The goal is a band gap of 4.15 eV, within 0.10 eV, among 13 crystals of space group R3m that contain chlorine. We calculate candidates one by one with LDA in SIESTA. Previous calculations supply the mean nearest-neighbour distance for all candidates. We list them here.

| candidate | mean nearest-neighbour distance (Å) |
|---|---|
| Ti2BrN2Cl | 2.204 |
| LiAlNCl | 2.122 |
| NiAgSbCl | 2.491 |
| Hf2BrN2Cl | 2.314 |
| NiAgAsCl | 2.376 |
| CuBiNCl | 2.363 |
| LiYNCl | 2.361 |
| MgCrPCl | 2.479 |
| NbBiCl | 2.675 |
| NbSbCl | 2.640 |
| Na3LiICl3 | 2.751 |
| LiInNCl | 2.288 |
| MgCuPCl | 2.366 |

Earlier results for crystals of space group R3m that contain chlorine suggest a rule of thumb. If the mean nearest-neighbour distance is larger, the band gap is mostly smaller, and this steers the search.

First comes LiInNCl, with a result of 1.31 eV.

The value falls short, and LiAlNCl (mean nearest-neighbour distance 2.122 Å, which is smaller) comes next, giving 4.11 eV.

This crystal matches the target of 4.15 eV, and the search ends.